The search covers 12 crystals that contain zinc, with the goal of a density of 5.166 g/cm³ to within 0.300 g/cm³. Candidates are calculated one by one with PET-MAD-S 1.6 as implemented in UPET 0.3.1. For all candidates, the mean atomic mass is available in advance, as shown below.

```
candidate,structure,mean atomic mass (u)
Zn2HgTe2Se,P3m1,111
Zn2HgTe2Se,Imm2,111
MgZnHgTe3,P3m1,112
ZrZnCu2Se4,I-42m,75
Zn2Au3,R-3m,144
Mg2Zn2Te3S,Pmm2,74
MgZn3O4,P3m1,36
LiY2Zn8In,Pmmm,69
Mg2Zn2TeSe3,P3m1,68
ZnIn2Pt,P4/mmm,123
TiZnCu2S4,I-42m,46
MgZn,C2/m,45
```

For crystals that contain zinc, earlier results show a general trend: where the mean atomic mass is higher, the density is mostly higher. This trend guides the choice. Starting with Mg2Zn2TeSe3, the search obtains a density of 4.330 g/cm³. This is too low, so the next candidate should have a higher mean atomic mass: Mg2Zn2Te3S, with 74 u. It gives 4.364 g/cm³. Because the last result is too low, the search moves to a crystal with a higher mean atomic mass, namely ZrZnCu2Se4 (75 u). The result is 5.407 g/cm³. Since this result is within the tolerance of the target value, the search among the candidates is complete.